The question is which of these 8 crystals of space group P-42m has an elastic constant C11 of 113 GPa, within 6 GPa. The elastic constant C11 is calculated with r2SCAN in the unnamed plane-wave code, one candidate at a time.

The table lists the mean nearest-neighbour distance for each candidate, as obtained in earlier calculations.

```
candidate  mean nearest-neighbour distance (Å)
Ga4SbAs2P                                2.447
Al2CdTe4                                 2.677
ScAlIn2N4                                2.002
ZnAl2Te4                                 2.647
CaAl2Te4                                 2.701
ScAlGa2N4                                1.942
Al2HgTe4                                 2.679
Al4SbAs2P                                2.456
```

The choice follows a trend seen in earlier results for crystals of space group P-42m: those with a larger mean nearest-neighbour distance mostly have a lower elastic constant C11.

First up is Al2HgTe4. Its elastic constant C11 comes out at 52 GPa.

The result is below the target, so I moved to a crystal with a smaller mean nearest-neighbour distance, namely Ga4SbAs2P at 2.447 Å. It gives 113 GPa.

That is within the tolerance, so this crystal is the one being looked for.